The pressure at which TlPbI2Br (Pmmm) reaches a chosen lattice parameter b

At which pressure does the lattice parameter b of TlPbI2Br (Pmmm) reach 5.709 Å, within 0.006 Å? To answer this I ran calculations with r2SCAN in VASP. Only the settings 0, 0.5, 1, 1.5 and 2 GPa can be run, and no values in between.

The first run, at 0 GPa, gave 5.748 Å. It is known that pressure usually shortens the lattice parameters. As the value was too high, the next run used 1 GPa, and the result was 5.677 Å. On a straight line through the two latest runs, the target falls at about 0.55 GPa. The run at 0.5 GPa, the closest available, gave 5.710 Å. As this is within the tolerance, no further runs were needed. The search took three runs in total.